The question is which strain along [010] under uniaxial stress gives Ta2O5 (Cmmm) a mean nearest-neighbour distance of 1.9509 Å, allowing a deviation of 0.0004 Å. I answer it with the unnamed code, at the PBE level. Calculations can be done at -2, -1, 0, +1 and +2 % and at no other settings.

The first run, at 0 %, gives 1.9466 Å. The value so far is too low. Since stretching a crystal usually moves its atoms apart, I move to +1 %, which gives 1.9488 Å. A straight line through the last two runs reaches the target at about +2.0 %. The nearest setting available is +2 %, which gives 1.9507 Å. This result lies close enough to 1.9509 Å, and the search ends after three runs.